For NaLiAl2O4 (Pc), the minimum direct gap depends on the biaxial strain in the (100) plane. Runs with WC in SIESTA 5.4.2 find the biaxial strain in the (100) plane that gives 4.083 eV, within 0.020 eV. The crystal structures were relaxed beforehand with PBE, a different method. The available settings are -2, -1, 0, +1 and +2 %. No other setting can be run.

The search starts at 0 %. The result is 4.273 eV.

This is too high. The direction is not yet known, so a second run is made at −2 %. It gives 4.387 eV.

The last step went the wrong way. The next run is at +1 %, on the other side. It gives 4.201 eV.

The last two runs define a straight line. It meets the target near +2.9 %. The closest setting is +2 %, which gives 4.074 eV.

The run at +2 % gives 4.074 eV. This meets the target of 4.083 eV. Total: four runs.